**Finding the biaxial strain in the (001) plane that gives ZnS (zinc blende) the wanted phonon-limited electron mobility at 300 K normal to the strained plane**

For ZnS (zinc blende), we search for the biaxial strain in the (001) plane that gives a phonon-limited electron mobility at 300 K normal to the strained plane of 488 cm²/(V s) within 3 cm²/(V s), calculating each setting with PBEsol in Quantum ESPRESSO 7.5. For the mobility, the bands were fitted to HSE06 in VASP, and the electron–phonon couplings come from a GGA in Quantum ESPRESSO. Keep in mind that calculations are available only at -3, -2, -1 and 0 %, so the answer has to be one of these settings.

Starting at 0 %, we find 463 cm²/(V s).

A value that is too low at an extreme setting leaves only one direction open. Accordingly, −2 % was examined next, and it gave 479 cm²/(V s).

A straight line through the last two runs reaches the target at about −3.1 %. The nearest available setting is −3 %, which gives 494 cm²/(V s).

There is no setting that works. The target of 488 cm²/(V s) falls between the results of the neighbouring settings −3 % and −2 %, and neither result is close enough. We take −3 %, the closer of the two, which gives 494 cm²/(V s). Connecting the two results with a straight line, the target is reached at about −2.6 %.